Question for this entry: at which biaxial strain in the (0001) plane does the band gap of Al2GaSb2As (P3m1) come to 0.770 eV (within 0.006 eV)? I answer it with r2SCAN runs in GPAW. Runs are possible at -2.25, -1.5, -0.75 and 0 % and at no other setting.

At 0 % the result is 0.660 eV. My starting point was already at the end of the range, and the result there was too low. That leaves only one direction to go, so the next run was -0.75 %, which gave 0.704 eV.

Closer, but not there yet. Going further in the same direction, -1.5 % gives 0.742 eV. The linear estimate from the last two runs is about -2.05 %. I used -2.25 %, the closest setting, and got 0.771 eV. Close enough to 0.770 eV. Search done.